The aim is to find the share of Al replaced by In at which ScAl3O6 (R3) has a formation energy of -2.6225 eV/atom, within 0.0500 eV/atom. Each run is a MACE-MPA-0+D3(BJ) calculation in MACE. The search is limited to the settings 0, 33.3, 66.7 and 100 %, since runs are possible there and nowhere else.

At 100 %, the first value is -2.2745 eV/atom.

An end setting was tried first, and the value it gave lies above the target. The remaining candidates are therefore all on one side. 66.7 % is next and yields -2.6088 eV/atom.

That meets the target within the tolerance, so the search finishes with two runs.